### Control of in-plane stress in Co2Cu3 (R-3m) by biaxial strain in the (0001) plane

The objective is an in-plane stress of 5.9 GPa for Co2Cu3 (R-3m), to within 1.0 GPa, by adjusting the biaxial strain in the (0001) plane. Each run is a PBEsol calculation in VASP 6.6.1. Calculations are available only at the following settings: -3, -1.5, +1.5 and +3 %.

The search begins at -1.5 %, which gives -6.8 GPa. The value so far is too low. Since more stretching needs more tensile stress, the next run uses +1.5 %, which gives 5.7 GPa. This is within the tolerance of the target, and the search ends.